Question: at which biaxial strain in the (0001) plane does InGaZnO4 (R3m) reach a volume per atom of 11.414 Å³, to within 0.020 Å³? The answer comes from PBEsol calculations run in Quantum ESPRESSO 7.5. Runs exist for -3, -2, -1 and 0 % and for no other settings.

Starting at 0 %, we get 11.652 Å³. So far the result is too high. We know that stretching a crystal usually gives it more volume, so the search moves to -1 %. That run gives 11.530 Å³. From the last two runs, a linear estimate gives roughly -2.0 %. The next run is at -2 %, the nearest available, and gives 11.404 Å³. That counts as a match for the target, and the search ends here after three runs.

To keep track, the runs above are listed again in the table, in the same order in which they were made.

```
strain (%)  volume per atom (Å³)
0                         11.652
-1                        11.530
-2                        11.404
```